Search over biaxial strain in its plane for a specified minimum direct gap of W3Se2S4 (single layer)

The aim is to establish, by GLLB-SC calculations in GPAW, the biaxial strain in its plane at which the minimum direct gap of W3Se2S4 (single layer) equals 2.28 eV to within 0.03 eV. The crystal structures were relaxed beforehand with r2SCAN. Only the settings -1.2, 0, +1.2 and +2.4 % are available for calculation.

The first run, at -1.2 %, gives 2.52 eV. Because the first setting was at the edge of the range and its value was too high, the remaining settings all lie in one direction. 0 % follows and returns 2.30 eV. This is within tolerance of the target, so the search ends after two runs.